**Searching crystals of space group Imm2 for a target effective hole mass**

We calculate the effective hole mass of 12 crystals of space group Imm2 one by one with PBEsol in the unnamed plane-wave code until one reaches 0.264 mₑ within 0.030 mₑ. The table below collects the minimum direct gap of every candidate from earlier calculations.

```
candidate    minimum direct gap (eV)
YSc3InN5                         0.6
Sr2CdWO6                         3.0
YScAl2O6                         3.9
MgZn2Te3                         1.5
Al3As2P                          1.5
Mg2Zn2CdS5                       2.0
Ga2In3P5                         0.9
Ba3In2Se3O3                      0.5
Ge2SnC3                          1.6
LuYSc2O6                         3.4
CdSiO3                           1.6
Al2Ga2InN5                       1.5
```

Earlier results for crystals of space group Imm2 show that those with a larger minimum direct gap mostly have a larger effective hole mass. This guides the choice of candidates. The first candidate is YScAl2O6, and its effective hole mass comes out as 1.144 mₑ. To bring the result down, we take a crystal with a smaller minimum direct gap, namely Ga2In3P5 at 0.9 eV. Its result is 0.158 mₑ. The value falls short of the target, so we move to MgZn2Te3, whose minimum direct gap of 1.5 eV is larger. It gives 0.248 mₑ. The value lies within the tolerance, so this is the crystal in question and no further candidates need checking.